**Selecting from crystals that contain gallium a crystal of given Debye temperature**

The question is which of 13 crystals that contain gallium has a Debye temperature of 324.8 K, to within 10.0 K. The Debye temperature is calculated for one candidate at a time with MACE at the MACE-MPA-0 level.

The table below gives the mean atomic mass of each candidate, which is known in advance.

```
candidate            mean atomic mass (u)
MgAl2Ga (I-4m2)                     37.00
Ga3BP3N (Amm2)                      40.86
GaIn2SbAs2 (P-3m1)                  95.16
AlGa5SbAs5 (P3m1)                   72.66
AlGaSbP (Pmm2)                      62.36
SrGa2Pd2 (I4/mmm)                   87.98
ScGaO3 (C2/c)                       32.54
Sc2GaN3 (P-3m1)                     33.61
GaIn3SbP3 (R3m)                     78.61
AlGaFe2Co4 (P4/mmm)                 55.52
Ga5As2P3 (R3m)                      59.14
GaB2P3 (Imm2)                       30.71
Ga3SbP2 (Imm2)                      65.48
```

In earlier results for crystals that contain gallium, the mean atomic masses and Debye temperatures have mostly moved in opposite directions, a higher mean atomic mass usually meaning a lower Debye temperature. The selection follows this pattern. The first candidate is GaB2P3, whose Debye temperature comes out at 534.1 K. This is too high, so a crystal with a higher mean atomic mass is taken next: AlGaSbP, whose mean atomic mass is 62.36 u. It gives 321.6 K. As the value lies within the tolerance of the target, this crystal is the one sought, found after two runs.